Sought: a crystal among 10 crystals that contain zinc with a density of 4.436 g/cm³, to within 0.100 g/cm³. Calculations use rev-vdW-DF2 in CP2K, one candidate after another. The mean atomic mass of each candidate is already known:

| candidate | structure | mean atomic mass (u) |
|---|---|---|
| ZnPb3Se3S | R3m | 119.49 |
| K4ZnP2 | R-3m | 40.53 |
| YZn | CsCl type | 77.14 |
| ZnS | P6_222 | 48.72 |
| ZrZn | CsCl type | 78.30 |
| ZnPt3 | Cu3Au type | 162.66 |
| Zn2TeS | R3m | 72.60 |
| Zn3Se2S | Immm | 64.36 |
| ZnCu2SnSe3S | P1 | 72.52 |
| Zn3CdTe4 | P-43m | 102.37 |

Earlier results for crystals that contain zinc link mean atomic mass and density: where the mean atomic mass is higher, the density is mostly higher. This rule guides the search.

1. Calculated first, ZrZn gives a density of 7.079 g/cm³.
2. That lies above the target. Choosing a lower mean atomic mass leads to ZnS, at 48.72 u, which gives 4.461 g/cm³.

It is therefore the crystal that was sought, and no further candidates need checking.